Out of 10 crystals that contain indium, the aim was to find one with a band gap of 1.14 eV, allowing 0.06 eV. Candidates were calculated one after another with rev-vdW-DF2 in CP2K. The calculations started from structures that had been relaxed with r2SCAN. Before any runs were made, the mean atomic mass of every candidate was available, and the table listed it.

```
candidate,mean atomic mass (u)
AlGaInP3 (Cm),51
Y3In2N5 (Immm),57
Sc2GaInN4 (Pmm2),41
Al2Ga3InSb6 (Cm),92
Sc3In2N5 (Immm),43
In5As4P (R3m),90
GaInSb2 (Cm),107
In3As2P (I-4m2),88
Al2InSb3 (P3m1),89
Sc2AlInN4 (Pmm2),36
```

Among crystals that contain indium, earlier results showed that the band gap was mostly smaller where the mean atomic mass was higher. The search followed this trend.

1. Starting with Al2Ga3InSb6, we found a band gap of 0.00 eV.
2. The value lay below the target, so the search moved to a lower mean atomic mass. For Sc3In2N5, with 43 u, the calculation gave 1.11 eV.

This crystal met the target within the tolerance, and the search ended after two runs.